Sought is the biaxial strain in the (100) plane at which YTaO4 (P2/c) has a volume per atom of 11.95 Å³ (within 0.02 Å³). Calculations with PBEsol in VASP are used for this. Only the settings -1, -0.5, 0, +0.5 and +1 % can be used for the runs.

The search is started at 0 %, where 12.11 Å³ results.

It is known that stretching a crystal usually gives it more volume. With the current value too high, the search was therefore moved to -1 %, which gave 11.95 Å³.

Since the tolerance is satisfied, the search stops at this point, after two runs.